Crystals that contain scandium: locating a target effective hole mass

Among 10 crystals that contain scandium, the one sought has an effective hole mass of 2.53 mₑ, allowing 0.08 mₑ. Its effective hole mass is obtained candidate by candidate with LDA in VASP. Relaxed structures served as input, obtained beforehand with PBE. Earlier calculations give the minimum direct gap of each candidate, as listed below.

| candidate | structure | minimum direct gap (eV) |
|---|---|---|
| ScAlP2 | P3m1 | 1.7 |
| Sc4InN5 | I4/m | 1.4 |
| Sc2InBN4 | I-4m2 | 0.6 |
| Sc3AlInN5 | R3m | 1.5 |
| ScInSi2O7 | C2 | 3.3 |
| ScAlSi2O7 | C2 | 4.5 |
| Sc3AlGaN5 | R3m | 1.4 |
| LaYSc2O6 | R32 | 3.8 |
| ScInN2 | R-3m | 1.4 |
| ScGaSi2O7 | C2 | 3.9 |

Among crystals that contain scandium, a larger minimum direct gap has mostly gone with a larger effective hole mass in earlier results, and the search uses this to choose.

The search opens with Sc3AlGaN5, whose effective hole mass comes out as 0.65 mₑ.

Since the result falls short of the target, ScGaSi2O7 follows, its minimum direct gap being larger at 3.9 eV. The result is 2.17 mₑ.

The last two points, taken on a straight line, suggest a minimum direct gap of about 4.5 eV. The best remaining match is ScAlSi2O7, with 4.5 eV, and its result is 2.56 mₑ.

Here the crystal that was looked for is found, and no further candidates are needed.